**Share of O replaced by S needed for a given density of NaTaO3 (cubic perovskite)**

The question is at which share of O replaced by S the density of NaTaO3 (cubic perovskite) reaches 5.317 g/cm³, within 0.100 g/cm³. Calculations with LDA in VASP answer it. Runs are available only at 0, 33.3, 66.7, 83.3 and 100 %.

Starting at 33.3 %, the calculation gives 5.962 g/cm³. This is too high. One run does not show which way to go, so a second run is made at 83.3 %. It gives 4.939 g/cm³. A straight line through the last two results meets the target near 65 %. The run at 66.7 % gives 5.260 g/cm³. No further runs are needed. The tolerance is met.